**Which of the crystals of three elements has the wanted minimum direct gap**

The question is which of these 14 crystals of three elements has a minimum direct gap of 3.83 eV, within 0.20 eV. The minimum direct gap is calculated with HSE06 in VASP 6.6.1, one candidate at a time. These runs start from structures that had already been relaxed with r2SCAN.

Every candidate has a known mean atomic mass, shown in the following table.

```
candidate,structure,mean atomic mass (u)
Al2TeC,I-42d,48
Al3GaOs2,C2,89
Cd2HgS3,P3m1,87
ZrMnO3,R-3,39
YAgO2,R-3m,57
CaMgS2,P4/mmm,32
AlIn7N8,Pm,59
Cd2HgSe3,P3m1,110
CsCu2Cl3,Cmcm,61
K2SnF6,Fm-3m,35
Rb2SnCl6,Fm-3m,56
GePbP2,I-42d,85
AgSbO3,R-3,56
TaVO5,P2/m,45
```

For crystals of three elements, earlier results link a higher mean atomic mass to a smaller minimum direct gap in most cases. This is used to pick the next candidate. I started with YAgO2 and got a minimum direct gap of 4.40 eV. Too high. The next candidate is CsCu2Cl3, whose mean atomic mass is higher at 61 u, and it gives 3.69 eV. This is close enough to 3.83 eV, and the search ends here after two runs.